Calculations with PET-OMat-S, run in UPET, are used to locate the biaxial strain in the (0001) plane at which the volume per atom of Al3Cu2 (P-3m1) comes to 14.55 Å³, with a tolerance of 0.03 Å³. Calculations are available at -1.6, -0.8, 0, +0.8 and +1.6 % and at no other settings.

Starting at +0.8 % gives a value of 15.05 Å³.
With the current result too high, the next step follows from the fact that stretching a crystal usually gives it more volume. That step is -0.8 %, and its value is 14.71 Å³.
According to a straight line through the two most recent results, the target lies at about -1.55 %. Since the nearest setting available is -1.6 %, the next run is made there and gives 14.54 Å³.
The target of 14.55 Å³ is thereby met within the tolerance, after three runs in all.